The question was at which biaxial strain in the (0001) plane the mean nearest-neighbour distance of ZnCdSe2 (P3m1) reaches 2.498 Å, within 0.001 Å. I answered it with PBEsol calculations in GPAW 26.7.0. For the setting itself, the options are limited to -0.5, 0, +0.5 and +1 %.

First I tried 0 % and got 2.490 Å. With the current value too low, and given that stretching a crystal usually moves its atoms apart, the sensible next step was +1 %. It produced 2.498 Å. This lands close enough to the target of 2.498 Å, and the search ended after two runs.